On the biaxial strain in the (001) plane needed for a given in-plane stress in Si2SnO6 (C222)

Calculations with r2SCAN in VASP are used to find at which biaxial strain in the (001) plane the in-plane stress of Si2SnO6 (C222) comes to -1.265 GPa, within 0.200 GPa. Runs could be performed at -2.4, -1.2, +1.2 and +2.4 % and at no other settings.

To begin with, a run at +2.4 % gives 2.304 GPa. The value so far was too high. Since more stretching needs more tensile stress, the next run moved to +1.2 %, which gave 1.156 GPa. A straight line through the last two runs reaches the target at about -1.3 %. The nearest available setting is -1.2 %, which gives -1.145 GPa. Since this is within the tolerance of the target value, the search was complete after three runs.